Using PBE in CP2K, the band gap is calculated for one candidate after another, in order to find which of 10 crystals of space group R3m that contain sulfur reaches 0.4 eV within 0.1 eV. Before these calculations, the structures were relaxed with LDA.

The candidates are listed below together with their known mean atomic mass.

| candidate | mean atomic mass (u) |
|---|---|
| CdHgTeS | 118 |
| Zn3Cd2Se2S3 | 68 |
| HgPbTeS | 142 |
| ZnS | 49 |
| MgZn4S5 | 45 |
| Zn5Se2S3 | 58 |
| Mg2SeS | 40 |
| MgZn3CdS5 | 49 |
| ZnHgTeS | 106 |
| Cd5Te4S | 110 |

The choice is guided by earlier results for crystals of space group R3m that contain sulfur: where the mean atomic mass is higher, the band gap mostly takes a smaller value.

The first crystal calculated is Zn5Se2S3, with a result of 1.7 eV. As the value exceeds the target, the next candidate should have a higher mean atomic mass. This is Cd5Te4S, at 110 u, which gives 0.4 eV. The search is thus complete: this crystal meets the requirement within the tolerance.